Task: find which of 13 crystals of space group R3m that contain nitrogen has an effective hole mass of 0.369 mₑ, within 0.020 mₑ. The effective hole mass is calculated for one candidate at a time, with PBE in the unnamed code.

From earlier calculations, the minimum direct gap of every candidate is known. It is listed below.

```
candidate	minimum direct gap (eV)
YSc2GaN4	1.50
YSc5In2N8	1.32
Al2In3N5	0.40
Al4P3N	0.41
YSc2Ga2N5	1.50
Sc3AlGaN5	1.57
YSc3GaN5	1.26
YSc2In2N5	1.76
YSc2Al2N5	1.33
B4P3N	0.92
Sc3AlInN5	1.68
In3B2N5	0.41
YSc3InN5	1.36
```

The choice follows a trend seen in earlier results. For crystals of space group R3m that contain nitrogen, those with a larger minimum direct gap mostly have a larger effective hole mass.

1. The first run is on YSc2In2N5. It gives 0.428 mₑ.
2. Too high, so we look for a smaller minimum direct gap. YSc2GaN4 has 1.50 eV. It gives 0.659 mₑ.
3. YSc2GaN4 breaks the rule of thumb. Its result is further from the target, so the minimum direct gap alone is not enough. The search continues. Since the value exceeded the target, Al4P3N, with its smaller minimum direct gap of 0.41 eV, was taken next, giving 0.359 mₑ.

The target was 0.369 mₑ. This crystal meets it, so the search stops.